The goal is a crystal with a change in volume per atom of -1.080 %, within 0.100 %. The candidates are 10 point defects in crystals that contain antimony. We compute them one after another with SevenNet-l3i5+D3(BJ) in SevenNet 0.13.0. Known values of the distance to the site's neighbours, from earlier calculations, are listed for each candidate in the table.

<table>
<tr><th>candidate</th><th>crystal structure</th><th>defect</th><th>mean distance to neighbours (Å)</th></tr>
<tr><td>Al2Ga2InSb5</td><td>R3m</td><td>Ge-doped, cell of 40 atoms</td><td>2.4944</td></tr>
<tr><td>Sn2Sb2Te5</td><td>Cm</td><td>Se-doped, cell of 36 atoms</td><td>2.9855</td></tr>
<tr><td>BiSb3Te5Se</td><td>R3m</td><td>I-doped, cell of 30 atoms</td><td>3.1558</td></tr>
<tr><td>BiSb3Se6</td><td>R3m</td><td>16.7% P</td><td>2.7136</td></tr>
<tr><td>Sb2Se3</td><td>Pnma</td><td>As-doped, cell of 40 atoms</td><td>2.7207</td></tr>
<tr><td>InSb</td><td>wurtzite</td><td>12.5% Te</td><td>2.9373</td></tr>
<tr><td>Sb4S4I3Br</td><td>Pm</td><td>As-doped, cell of 24 atoms</td><td>2.6978</td></tr>
<tr><td>In6SbAs5</td><td>Pm</td><td>8.33% Cd</td><td>2.6342</td></tr>
<tr><td>Ag3SbS3</td><td>R3c</td><td>Pb-doped, cell of 28 atoms</td><td>2.7271</td></tr>
<tr><td>BiSb3Te3Se3</td><td>R3m</td><td>Br-doped, cell of 30 atoms</td><td>3.1412</td></tr>
</table>

In earlier results for point defects in crystals that contain antimony, a larger distance to the site's neighbours usually accompanies a larger change in volume per atom. Candidates are chosen with this in mind.

We start with In6SbAs5 with 8.33% Cd, which gives -0.682 %.

The value lies above the target, so we move to a smaller distance to the site's neighbours. Ge-doped Al2Ga2InSb5 has 2.4944 Å and gives -1.131 %.

With this result inside the tolerance, the search identifies this crystal and stops.